# Which biaxial strain in the (001) plane gives BaSe3 (P-42_1m) the wanted volume per atom

Question: at which biaxial strain in the (001) plane does the volume per atom of BaSe3 (P-42_1m) reach 29.535 Å³, within 0.050 Å³? Answered by calculations with r2SCAN in VASP. Runs can be set up at 0, +0.75, +1.5 and +2.25 %. Intermediate settings are not possible.

The first calculation, at 0 %, yields 28.940 Å³. Current value: too low. Since stretching a crystal usually gives it more volume, the next setting is +1.5 %. Result: 29.538 Å³. That meets the target 29.535 Å³ within tolerance. Search stopped after two runs.